The band gap of MgTe (P4_2/mnm) as a function of pressure: locating a target value

At what pressure does the band gap of MgTe (P4_2/mnm) reach 4.51 eV, to within 0.01 eV? We answer this with evGW@r2SCAN calculations in VASP 6.6.1. We take the structures as relaxed with r2SCAN, a separate method from the one behind the tabulated values. Calculations are available only at 0, 0.5, 1 and 1.5 GPa, so the answer has to be one of these settings.

A first calculation at 0 GPa yields 4.41 eV. Starting from the end of the range gave a value that was too low. That leaves settings on one side only. With 0.5 GPa the result is 4.46 eV.

The linear estimate from the last two runs is about 1.00 GPa. The nearest setting we can use is 1 GPa, giving 4.51 eV. Since this is within the tolerance of the target value, the search is complete after three runs.